### Search among crystals that contain mercury for a crystal with the wanted Young's modulus

The goal is a Young's modulus of 36.8 GPa, with a tolerance of 1.0 GPa. We go through 13 crystals that contain mercury one at a time and calculate the Young's modulus with SevenNet-l3i5 in SevenNet. The following table lists the volume per atom for each candidate, taken from earlier calculations.

| candidate | structure | volume per atom (Å³) |
|---|---|---|
| MgHgF4 | Cmmm | 14.31 |
| MgCd2Hg3Se6 | P3m1 | 29.95 |
| Hg2SeS | P3m1 | 28.99 |
| Mg3CdHg2Te6 | Pm | 35.84 |
| Zr4CuHg | P4/mmm | 21.24 |
| Be4HgTe5 | I-4m2 | 25.28 |
| Mn2HgTe2Se | P3m1 | 31.05 |
| HgBiO2 | P6_3/mmc | 20.30 |
| MgHg2S3 | P3m1 | 25.76 |
| Mg2HgTe2Se | P3m1 | 32.81 |
| MgHg2SeS2 | P3m1 | 27.00 |
| Cu2HgSiTeSeS2 | Cm | 22.84 |
| MgZnCd2Hg2O6 | Cm | 15.86 |

The choice follows a trend in earlier results for crystals that contain mercury: where the volume per atom is larger, the Young's modulus is mostly lower.

The search begins with Zr4CuHg. Its Young's modulus comes out at 58.9 GPa. The result lies above the target. We move to a larger volume per atom and take Mg2HgTe2Se (32.81 Å³), which yields 35.9 GPa. With this result, the crystal matches the target, and the search finishes.